**Search among crystals of space group P-6m2 for a target minimum direct gap**

The aim is to find, among 8 crystals of space group P-6m2, one with a minimum direct gap of 1.6 eV ± 0.1 eV. Candidates are calculated one by one with TPSS in VASP. The crystal structures were relaxed beforehand with PBE+D3(BJ).

The table below gives the known mean atomic mass for each candidate.

\begin{tabular}{lr}
\hline
candidate & mean atomic mass (u) \\
\hline
WMoS4 & 68.0 \\
WSeS & 98.3 \\
AlBP2 & 24.9 \\
AlBN2 & 16.5 \\
WMoTe4 & 131.7 \\
MoSeS & 69.0 \\
WMoSe4 & 99.3 \\
MoTeSe & 100.8 \\
\hline
\end{tabular}

Earlier data on crystals of space group P-6m2 show a trend. A higher mean atomic mass mostly comes with a smaller minimum direct gap.

The first candidate is WMoTe4. Its minimum direct gap comes out at 1.0 eV. To bring the value up, a crystal with a lower mean atomic mass is chosen. This is MoTeSe (100.8 u), which gives 0.7 eV. For MoTeSe, the value moved the wrong way. The mean atomic mass is therefore not the only factor. The search goes on. To bring the value up, a crystal with a lower mean atomic mass is chosen. This is WMoS4 (68.0 u), which gives 1.6 eV. This meets the target of 1.6 eV. The search ends here.